Out of 10 crystals that contain barium, one with a Fermi velocity of 2.670 ×10⁵ m/s is wanted, within 0.100 ×10⁵ m/s. The Fermi velocity of each candidate is calculated separately, with PBE in CP2K. The crystal structures had been relaxed with PBEsol before these calculations were run. Below is a table of the candidates and their known mean atomic mass.

| candidate | structure | mean atomic mass (u) |
|---|---|---|
| Ba3Sr | Fm-3m | 124.9 |
| BaHfC2 | R3m | 85.0 |
| BaHfS2 | R3m | 95.0 |
| BaGeCO | R3m | 59.5 |
| BaTaSe2 | P-6m2 | 119.1 |
| BaHfO2 | R3m | 87.0 |
| BaZrPI | R3m | 96.6 |
| BaSi2 | R-3m | 64.5 |
| BaHfSe2 | R3m | 118.4 |
| BaHg | CsCl type | 169.0 |

The selection is guided by a trend seen in earlier results for crystals that contain barium: a higher mean atomic mass mostly comes with a higher Fermi velocity.

A first calculation for BaHg gives a Fermi velocity of 6.948 ×10⁵ m/s. Since the value is too high, the next choice is BaHfO2, with a lower mean atomic mass of 87.0 u. The result is 1.922 ×10⁵ m/s. A straight line through the last two results puts the target at a mean atomic mass of about 99.2 u. Of the candidates left, BaZrPI comes nearest, at 96.6 u, and it gives 2.124 ×10⁵ m/s. A linear estimate from the last two results places the target near a mean atomic mass of 122.5 u. The closest remaining candidate is Ba3Sr (124.9 u), which gives 2.680 ×10⁵ m/s. The result lies within the tolerance, which makes this the crystal the search set out to find.